This entry identifies which of 9 crystals that contain cadmium has a band gap of 2.57 eV, within 0.06 eV. It calculates the band gap for one candidate at a time with HSE06@PBE in GPAW. The geometries rest on a prior relaxation with PBE, a different method from the one used for the values. The table below gives the known mean atomic mass for all candidates.

```
candidate	mean atomic mass (u)
MgCdSn2O6 (Pmc2_1)	47
Ca2MgCdO4 (P3m1)	35
MgCd2Te3 (P6_3mc)	105
ZnCdPb6Se8 (P2/m)	128
ZnCdHgS3 (P3m1)	79
Zn5CdS6 (P3m1)	53
K2CdAu4S4 (Ibam)	101
Mg3Cd3Te5S (P31m)	90
MgCd3S4 (P-43m)	61
```

In earlier results for crystals that contain cadmium, the band gap is mostly smaller when the mean atomic mass is higher. The candidates are chosen with this in mind.

Starting with MgCd2Te3, the search obtains 1.73 eV. The result falls short of the target. The search moves to a lower mean atomic mass and takes ZnCdHgS3 (79 u), which gives 1.37 eV. Contrary to the rule of thumb, the value for ZnCdHgS3 lies further from the target, so other factors besides the mean atomic mass play a part. Since the value lies below the target, the search picks MgCdSn2O6, whose mean atomic mass of 47 u is lower. It gives 2.77 eV. A straight line through the last two results puts the target at a mean atomic mass of about 52 u. Among the remaining candidates, Zn5CdS6 comes nearest (53 u) and gives 2.53 eV. This crystal is the one the search looks for, so the search stops here.